The goal was to find, among 9 crystals that contain lutetium, a crystal with a volume per atom of 15.4 Å³, give or take 0.3 Å³. Candidates were calculated one by one with PBE in VASP.

For each candidate, the mean atomic mass was known beforehand:

| candidate | structure | mean atomic mass (u) |
|---|---|---|
| LuCo3P2 | P6/mmm | 69.0 |
| LuYSc2O6 | R32 | 45.0 |
| Lu4Co6RuGe6 | Im-3m | 93.5 |
| Lu4MnGe8 | Pmm2 | 102.8 |
| LuAl2N3 | Immm | 45.2 |
| Lu2Fe9Ni3Sb7 | P-6 | 89.6 |
| LaLu2AlO6 | Amm2 | 61.2 |
| Lu4FeGe8 | Pmm2 | 102.8 |
| LuCr2Fe10 | Immm | 64.4 |

Earlier results for crystals that contain lutetium showed that those with a higher mean atomic mass mostly had a larger volume per atom, and this guided the choice.

The first candidate was LuAl2N3, with a volume per atom of 10.4 Å³. With the result too low, the next pick was LuCo3P2, whose mean atomic mass was higher at 69.0 u. It gave 12.9 Å³. According to a linear estimate, the target corresponded to a mean atomic mass of about 92.8 u. The best match left was Lu4Co6RuGe6, at 93.5 u, giving 15.3 Å³. That was close enough to 15.4 Å³, so this crystal was the one the search had been looking for. It took three runs.